## Which of the crystals that contain aluminium has the effective hole mass I want?

Here the task is to find, among 10 crystals that contain aluminium, a crystal whose effective hole mass is 0.650 mₑ, with a tolerance of 0.100 mₑ. Each candidate is calculated separately with SCAN, running VASP. The geometries used here come from an earlier relaxation with r2SCAN, which is a different method.

Earlier calculations give me the minimum direct gap for each candidate, as follows.

| candidate | structure | minimum direct gap (eV) |
|---|---|---|
| AlGa2In3P6 | Cm | 1.31 |
| AlIn2As2P | Imm2 | 0.89 |
| LaAlO3 | P3m1 | 2.31 |
| Al2HgS4 | I-4 | 2.52 |
| Al3BN4 | Cm | 4.09 |
| Al4CdAs4Te | R3m | 1.10 |
| AlGaCu2Se2S2 | C2 | 1.27 |
| AlGaInN3 | I4mm | 1.89 |
| ScAlN2 | Cm | 3.77 |
| AlIn7P8 | P-42m | 1.25 |

For crystals that contain aluminium, I know from earlier results that the effective hole mass mostly rises with the minimum direct gap. Where I need a larger effective hole mass, I pick a candidate whose minimum direct gap is larger.

To begin, I calculate LaAlO3 and obtain an effective hole mass of 8.397 mₑ. That is too high, so I turn to a crystal with a smaller minimum direct gap: AlIn2As2P, at 0.89 eV. It gives 0.156 mₑ. A straight line through the last two results puts the target at a minimum direct gap of about 0.98 eV. Of the crystals left, Al4CdAs4Te comes nearest, at 1.10 eV, and it gives 0.368 mₑ. A linear estimate from the last two runs gives a minimum direct gap of about 1.38 eV. The closest candidate still available is AlGa2In3P6, at 1.31 eV, and it comes out at 0.222 mₑ. Contrary to what the rule of thumb suggests, AlGa2In3P6 is further from the target than before. The minimum direct gap alone does not settle the matter, so I go on. Since the value lies below the target, I choose a crystal with a larger minimum direct gap. This is AlGaInN3 (1.89 eV), which gives 0.695 mₑ. That is within the tolerance, so this is the crystal I was looking for.